Al2PN (P3m1): matching a target volume per atom by adjusting the biaxial strain in the (0001) plane

This search asks which biaxial strain in the (0001) plane gives Al2PN (P3m1) a volume per atom of 14.840 Å³, within 0.020 Å³. The calculations are done with PBEsol in VASP. Runs can be done at -1, -0.5, 0, +0.5 and +1 %, but not at any setting in between or beyond.

The search begins at +0.5 %, with a result of 15.052 Å³. Physics helps here: stretching a crystal usually gives it more volume. As the current value is too high, we move to -0.5 %. The result is 14.832 Å³. That is close enough to the target of 14.840 Å³, so the search ends after two runs. If we interpolate between the runs, the value of exactly 14.840 Å³ falls at about -0.464 %.